Picking a crystal from crystals of space group P2/c by its band gap

In this example we had 10 crystals of space group P2/c and wanted to find one with a band gap of 3.9 eV, within 0.2 eV. We calculated the band gap with r2SCAN in the unnamed code, one candidate at a time.

The following table shows the volume per atom for each candidate, taken from earlier calculations.

```
candidate  volume per atom (Å³)
LuTaO4                     11.9
LaNbO4                     13.8
LaTaO4                     13.8
AgAuTe4                    29.4
NiWS4                      16.6
NbTlO4                     12.8
ScTaO4                     11.6
YNbO4                      12.2
YTaO4                      12.3
ZrTiO4                     12.9
```

Among crystals of space group P2/c, a larger volume per atom had mostly gone together with a smaller band gap in earlier results. This pattern helped us decide which candidate to try.

The search started with LuTaO4. The calculation gave 4.6 eV. This was too high, so next we chose a crystal with a larger volume per atom: LaNbO4, whose volume per atom is 13.8 Å³. It gave 3.9 eV. This crystal met the target of 3.9 eV within the tolerance, so we stopped.